# Picking, from crystals that contain niobium, a crystal with a chosen maximum zone-centre phonon frequency without LO shift

The task is to find, among 16 crystals that contain niobium, a crystal whose maximum zone-centre phonon frequency without LO shift is 186 cm⁻¹ within 20 cm⁻¹. Each candidate is computed in turn with PET-OMAD-S in UPET.

Earlier calculations give the following values of mean nearest-neighbour distance for the candidates.

| candidate | structure | mean nearest-neighbour distance (Å) |
|---|---|---|
| NbSi | Cmmm | 2.58 |
| TaNb2P3 | C2 | 2.51 |
| TaNbW2S8 | Pm | 2.39 |
| Ta3Nb2N5 | Amm2 | 2.21 |
| Nb4VC5 | R-3m | 2.18 |
| TiNbSi4 | Amm2 | 2.50 |
| NbPt2 | Immm | 2.78 |
| Zr2NbC2N | P-3m1 | 2.27 |
| NbMo3SiC3 | Immm | 2.17 |
| Nb6WC2O5 | P3m1 | 2.20 |
| NbRe5 | Cmmm | 2.67 |
| TaNb4C5 | R-3m | 2.22 |
| NbCo2Rh | P4/mmm | 2.60 |
| Hf3NbN4 | C2/m | 2.21 |
| ZrTa3Nb4N8 | P3m1 | 2.19 |
| TiNbAl12W2 | Pmmm | 2.67 |

To guide the choice, we use a trend from earlier results for crystals that contain niobium: those with a larger mean nearest-neighbour distance mostly have a lower maximum zone-centre phonon frequency without LO shift.

A first calculation on NbRe5 returns 224 cm⁻¹.

To bring the result down, the search picks a crystal with a larger mean nearest-neighbour distance: NbPt2 (2.78 Å). It gives 198 cm⁻¹.

Since this crystal meets the target, the search is complete after two runs.